The aim is to find, among 10 crystals that contain germanium, one with a transverse speed of sound of 2.65 km/s, to within 0.06 km/s. The transverse speed of sound is calculated with MACE-MPA-0 in MACE, one candidate at a time.

The volume per atom of each candidate, from earlier calculations, is listed below.

| candidate | volume per atom (Å³) |
|---|---|
| HfGeN2O (Cc) | 17.125 |
| AlCoGe (Imma) | 14.851 |
| Pd6Si2Ge (P-6) | 14.789 |
| InCuGeSnO6 (R3) | 11.899 |
| Ta6SiGe (Pm-3) | 16.426 |
| GeSn3C2 (P3m1) | 19.996 |
| Si5Ge3 (P-43m) | 21.381 |
| Ba3GeO (Pm-3m) | 31.432 |
| AlNi12SiGe2 (I4/mmm) | 11.222 |
| Hf2SiGeO8 (Pmmm) | 10.904 |

Earlier results for crystals that contain germanium show that those with a larger volume per atom mostly have a lower transverse speed of sound, which guides the choice.

1. A first calculation, for AlCoGe, gives 2.52 km/s.
2. That is too low. The next candidate has a smaller volume per atom: Pd6Si2Ge (14.789 Å³), which gives 2.26 km/s.
3. The result for Pd6Si2Ge moved away from the target, against the rule of thumb, so the volume per atom is not all that counts. The search continues. As the value is below the target, AlNi12SiGe2 is chosen next for its smaller volume per atom of 11.222 Å³. It yields 3.10 km/s.
4. The straight line through the two latest results meets the target at a volume per atom near 13.133 Å³. The next candidate, InCuGeSnO6 (11.899 Å³), returns 2.68 km/s.

That matches the target of 2.65 km/s within the tolerance, so this is the crystal looked for, found after four runs.